### Screening crystals that contain magnesium for a wanted elastic constant C13

Goal: among 12 crystals that contain magnesium, find one with an elastic constant C13 of 28.3 GPa (tolerance 3.0 GPa). Each candidate is calculated separately in MACE 0.3.16 at the MACE-MPA-0 level.

Each candidate already has a calculated formation energy. These are:

| candidate | formation energy (eV/atom) |
|---|---|
| MgIn2SnO6 (P-6m2) | −1.811 |
| Mg2Zn2GeSn3O12 (R3) | −1.953 |
| LuMg2 (P6_3/mmc) | 0.029 |
| Mg4SiSnO8 (P3m1) | −2.552 |
| BaMg2Sb2 (P-3m1) | −0.768 |
| Mg3Cu2O5 (R-3m) | −1.851 |
| MgB2 (P6/mmm) | −0.145 |
| MgScPtSi (P6_3mc) | −0.763 |
| MgGa6Fe6 (P6/mmm) | −0.192 |
| MgScGa3CdO8 (R3m) | −2.294 |
| Ca2MgGe2Pb (P-4m2) | −0.251 |
| Mg5HgO6 (P4/mmm) | −2.303 |

Choice of candidate uses a trend from earlier results: among crystals that contain magnesium, those with a higher formation energy mostly have a lower elastic constant C13. Run 1 is Mg3Cu2O5. Result: 98.7 GPa. To bring the value down, LuMg2 is chosen (formation energy 0.029 eV/atom, higher). Result: 27.7 GPa. Match found. The search ends with this crystal.